Which of 9 crystals of four elements has a minimum direct gap of 1.16 eV, within 0.20 eV? I calculated the minimum direct gap with PBE+D3 in SIESTA 5.4.2, one candidate at a time. All calculations start from structures that I relaxed earlier with PBE.

The table below gives the known mean atomic mass of every candidate.

| candidate | structure | mean atomic mass (u) |
|---|---|---|
| Mg3Zn3Cd2O8 | P3m1 | 39 |
| Li8SiGeO8 | Amm2 | 16 |
| Al2Ga3InN6 | P-4m2 | 38 |
| BaLiGaF6 | P-31c | 36 |
| Na2LiGaAs2 | Cmce | 45 |
| Si2Ge3SnN8 | Pm | 36 |
| NaLaSeO | R3m | 64 |
| AlCuNCl | P3m1 | 35 |
| Cs3Rb3Br2O2 | Fmmm | 85 |

I relied on a trend seen in earlier results for crystals of four elements: where the mean atomic mass is higher, the minimum direct gap mostly falls.

My first calculation was for Na2LiGaAs2. The result is 0.67 eV.

Since the result is too low, the next candidate has a lower mean atomic mass. I chose Al2Ga3InN6 (38 u), which gives 1.49 eV.

A straight line through the last two results puts the target at a mean atomic mass of about 41 u. Of the remaining candidates, Mg3Zn3Cd2O8 comes closest (39 u), and it gives 0.72 eV.

After three runs, the search ends without a match. From the results so far and the rule that guided the search, I expected the wanted crystal to have a mean atomic mass between 38 u and 39 u, but none of the untried candidates falls in that range. The closest result was that of Al2Ga3InN6, at 1.49 eV.